For NaLiTaNbO6 (R3), the biaxial strain in the (0001) plane is varied until the density comes to 5.85 g/cm³ within 0.02 g/cm³. Method: PET-MAD-S 1.6+D3(BJ), program: UPET. No settings other than 0, +1.2, +2.4 and +3.6 % can be run.

The search begins at +2.4 %, which gives 5.74 g/cm³.

The value so far is too low. Since stretching a crystal usually lowers its density, the next setting was taken on the side this indicates: 0 %, which gave 5.94 g/cm³.

A straight line through the last two runs reaches the target at about +1.1 %. The nearest available setting, +1.2 %, gives 5.84 g/cm³.

This meets the target of 5.85 g/cm³ within the tolerance. No further runs were made.